### Searching crystals that contain zinc for a chosen band gap

We look for a crystal among 13 crystals that contain zinc whose band gap is 3.9 eV, within 0.1 eV. The band gap is calculated with mBJ, using VASP, for one candidate after the other. The crystal structures were relaxed beforehand with PBEsol, a different method from the one used for these calculations.

Here are the candidates with their mean atomic mass, which is known in advance.

```
candidate      structure  mean atomic mass (u)
ZnO          zinc blende                 40.69
Zn3TeSeS            P3m1                 72.46
ZnPbTeSe            P3m1                119.79
MgZn8SnO10           P-4                 41.30
Zn4CdSe5           I-4m2                 76.88
Mg2Zn3O5            Imm2                 32.47
MgZn3Hg2Se6           Cm                 91.29
Mg2ZnO3             C2/m                 27.00
MgZnPbS3            P3m1                 65.51
Mg3ZnHg2O6            C2                 52.96
Mg5Zn2O7            R-3m                 26.02
MgZnO2            Pmc2_1                 30.42
Mg3Zn5O8              Cm                 32.99
```

For crystals that contain zinc, a higher mean atomic mass has mostly gone together with a smaller band gap in earlier results, and this helps us decide which candidate to try. We begin with Mg3ZnHg2O6. Its band gap comes out as 1.7 eV. Since the result is below the target, we look for a lower mean atomic mass. Mg5Zn2O7, at 26.02 u, gives 5.1 eV. From a linear estimate, a mean atomic mass of about 35.53 u should hit the target. Of the remaining crystals, Mg3Zn5O8 is closest at 32.99 u, and its result is 3.3 eV. Drawing a straight line through the previous two points, the target should be near a mean atomic mass of 30.67 u. The nearest remaining candidate is MgZnO2, at 30.42 u, which gives 3.9 eV. The search ends here, as this crystal matches what we were looking for.